Adjusting biaxial strain in the (0001) plane to reach a chosen density in BeSe (wurtzite)

Task: find the biaxial strain in the (0001) plane at which the density of BeSe (wurtzite) reached 4.32 g/cm³, within 0.02 g/cm³. Calculations were run with r2SCAN in GPAW 26.7.0. Only the settings -3, -1.5, 0, +1.5 and +3 % were available for runs.

First run at 0 %: 4.23 g/cm³.

Result too low. Because stretching a crystal usually lowers its density, the search moved to -3 %, which returned 4.44 g/cm³.

From a straight line through the last two points, the target lay at about -1.3 %. At -1.5 %, the nearest available setting, the result was 4.33 g/cm³.

This result was close enough to the target of 4.32 g/cm³, within the tolerance, and the search was finished.